Target effective hole mass: a search through crystals of space group Pm

Which of 9 crystals of space group Pm reaches an effective hole mass of 0.125 mₑ? A deviation of up to 0.030 mₑ is accepted. The candidates are calculated one after the other, using PBEsol in the unnamed code. Earlier calculations give the band gap for every candidate. The table lists them.

| candidate | band gap (eV) |
|---|---|
| Ga6SbAs2P3 | 0.34 |
| MgScGaSnN4 | 1.23 |
| Si4GePbN8 | 1.52 |
| HfSi4CN8 | 1.68 |
| Al4SeS3 | 1.66 |
| Al5B3N8 | 3.79 |
| Ga7BN8 | 2.18 |
| In4TeS3 | 0.44 |
| Ca4Zr3HfS12 | 0.42 |

Among crystals of space group Pm, a larger band gap mostly goes with a larger effective hole mass. Earlier results show this. The search uses it as a guide.

The search starts with Ca4Zr3HfS12. The calculated effective hole mass is 0.665 mₑ. Since the value is too high, Ga6SbAs2P3 follows. Its band gap of 0.34 eV is smaller. The calculation gives 0.124 mₑ. The tolerance is met. This crystal is the result of the search.